## Lattice parameter a of SrHfAl2O6 (R32) as a function of pressure

For SrHfAl2O6 (R32), the lattice parameter a depends on the pressure. Using PBEsol in Quantum ESPRESSO, we search for the pressure that gives 5.232 Å, within 0.002 Å. Consider only 0, 1.5, 3 and 4.5 GPa, since runs at any other setting are not possible here.

We begin at 1.5 GPa and obtain 5.245 Å. The current result is too high. It is known that pressure usually shortens the lattice parameters. The search therefore moves to 3 GPa, which gives 5.233 Å. This lies within the tolerance, and the search ends.